The question is which of 13 crystals of three elements reaches an effective hole mass of 0.36 mₑ, within 0.03 mₑ. Each candidate is calculated in turn, with r2SCAN+D3(BJ) in VASP.

Table: minimum direct gap for each candidate, from earlier calculations.

| candidate | structure | minimum direct gap (eV) |
|---|---|---|
| Ga8Se7S | Pm | 1.5 |
| SbSeI | Pnma | 1.7 |
| AlGaO3 | R3m | 2.7 |
| Zn2PI | P3m1 | 1.3 |
| Bi6Te7Se2 | C2/m | 0.8 |
| SiPCl | Cc | 1.1 |
| GaTlS2 | P-6m2 | 0.7 |
| ScInTe3 | P3m1 | 0.8 |
| WMoS4 | Pmmn | 1.7 |
| BiBrO | P4/nmm | 2.8 |
| BiSbSe3 | Cm | 0.4 |
| In4SeS3 | P-3m1 | 1.2 |
| ZnSiN2 | P3m1 | 1.2 |

Guide for the search: in earlier results for crystals of three elements, the effective hole mass is mostly larger where the minimum direct gap is larger. First candidate: Bi6Te7Se2. Its effective hole mass comes out at 0.20 mₑ. This is too low. The next choice is In4SeS3, whose minimum direct gap is larger, at 1.2 eV. It gives 0.32 mₑ. A straight line through the last two results puts the target at a minimum direct gap of about 1.3 eV. Of the candidates left, Zn2PI comes nearest with 1.3 eV, and it gives 0.28 mₑ. The result of Zn2PI contradicts the rule of thumb. It lies further from the target. The minimum direct gap is not the only factor. The search goes on. To raise the result, the search moves to a larger minimum direct gap: Ga8Se7S, with 1.5 eV, gives 0.33 mₑ. This crystal meets the target. The search is complete.